Which of 12 crystals that contain molybdenum has a maximum zone-centre phonon frequency without LO shift of 202.44 cm⁻¹, within 30.00 cm⁻¹? To answer this, the maximum zone-centre phonon frequency without LO shift was calculated for one candidate at a time with SevenNet-l3i5 in SevenNet. Below, the candidates are listed together with their mean atomic mass, which is known beforehand.

```
candidate  structure  mean atomic mass (u)
NbMoCN          P3m1                  53.7
Al2Mo4CN       P-3m1                  58.0
NbW2Mo2           Cm                 130.5
MoTeO6          P4mm                  39.9
W2MoO9         P-3m1                  50.6
WMo2            Fmmm                 125.2
ZrMo2Si2      I4/mmm                  67.9
Zr2MoN3        P-3m1                  53.4
W2MoN3         P-6m2                  84.3
Hf2TiMoO8       P2/m                  52.4
TiAlWMo        F-43m                  88.7
NbMoSi3C5       P3m1                  33.3
```

In earlier results for crystals that contain molybdenum, a higher mean atomic mass usually came with a lower maximum zone-centre phonon frequency without LO shift. Candidates were selected with this in mind.

The first candidate is MoTeO6, with a calculated maximum zone-centre phonon frequency without LO shift of 833.62 cm⁻¹. As the value is above the target, NbW2Mo2 is chosen next for its higher mean atomic mass of 130.5 u, and it gives 210.48 cm⁻¹. Hence this crystal is the one being looked for, and no further candidates need to be examined.